Calculations with r2SCAN in GPAW 26.7.0 are run on 12 films with (110) faces, one after the other, until one has an ionisation energy of 5.3 eV within 0.1 eV. The crystal structures were relaxed beforehand with PBEsol. Earlier calculations give the band gap for each candidate. These values are listed below.

```
candidate     crystal structure                     film  band gap (eV)
K2NaF3(110)                   –  11 Å, Na at the surface          5.491
GaCuSe2(110)              I-42d                    5.9 Å          0.775
GaP(110)            zinc blende                   13.5 Å          1.221
Si3Ge(110)               Pmn2_1         10.4 Å, H-capped          1.582
TiC(110)            zinc blende                    6.7 Å          0.519
Zn2TeSe(110)                  –   8 Å, Te at the surface          2.183
GeSe2(110)                I-42d                   14.3 Å          1.642
PbTe(110)             rock salt                    9.1 Å          1.071
CsCl(110)             CsCl type                   17.2 Å          5.288
NaI(110)              rock salt                   11.3 Å          3.928
Ga2BiSb(110)                  –   9 Å, Sb at the surface          0.472
ZnTe(110)           zinc blende                   17.2 Å          2.187
```

Earlier results for films with (110) faces show that those with a larger band gap mostly have a higher ionisation energy. This guides the choice.

First candidate: CsCl(110). Result: 5.7 eV.

Too high. Next is NaI(110), whose band gap is smaller at 3.928 eV. The result is 5.8 eV.

Contrary to the rule of thumb, the result for NaI(110) moved away from the target. The band gap is not the only factor here. We go on. To bring the value down, a crystal with a smaller band gap is chosen. This is Zn2TeSe(110) (2.183 eV), which gives 5.3 eV.

This crystal matches the target. No further candidates are needed.